## Tuning the density of HfGeSe4 (I4_1/a) by strain along [100] under uniaxial stress

Target: a density of 6.879 g/cm³ for HfGeSe4 (I4_1/a), within 0.005 g/cm³. Setting varied: strain along [100] under uniaxial stress. Method: HSE06 in the unnamed plane-wave code. For this question, the choice is limited to -1.2, 0, +1.2 and +2.4 %, since those are the only settings at which runs are possible.

At 0 %, the result is 6.955 g/cm³. At this point the result is too high. It is known that stretching a crystal usually lowers its density. Following that, the next run uses +2.4 %, and the value there is 6.882 g/cm³. That meets the target within the tolerance, which ends the search after two runs.